Our goal is a crystal with a maximum gap near the Fermi level of 1.75 eV, allowing 0.08 eV either way. There are 11 point defects in crystals that contain germanium to choose from, and each calculation, done with PBE in VASP, covers one of them. Here is the change in volume per atom of each candidate, taken from earlier calculations.

```
candidate   crystal structure                      defect  change in volume (%)
Ge2SnTeSe2               P3m1                     12.5% P                  -2.1
TiGe2SnO6                 R3m  Nb-doped, cell of 40 atoms                   1.8
Si3GeO8                  C2/m                     12.5% F                   8.1
TiGeO4                   Pnc2  Al-doped, cell of 24 atoms                  -1.3
Si2GeN4                    Pm                    12.5% Sb                   4.6
Ge5SnN8                  R-3m                      20% Ga                   1.4
Si5GeC6                  P3m1   N-doped, cell of 48 atoms                  -0.2
Si4Ge                    R-3m  Ga-doped, cell of 30 atoms                   0.0
Si3Ge                    P3m1  As-doped, cell of 36 atoms                   0.4
Hf3Ge3N8                  P-6  Al-doped, cell of 28 atoms                   0.2
Al4GeO8                  C2/m  Cd-doped, cell of 26 atoms                   6.1
```

To choose the next candidate, we use a trend from earlier results for point defects in crystals that contain germanium: where the change in volume per atom is larger, the maximum gap near the Fermi level is mostly larger too.

The first candidate is Ga-doped Si4Ge. Its maximum gap near the Fermi level comes out as 0.33 eV.

Being below the target, the result points to a larger change in volume per atom. For Si2GeN4 with 12.5% Sb (change in volume per atom 4.6 %), the calculation gave 1.68 eV.

This crystal fits the target, and the search is done.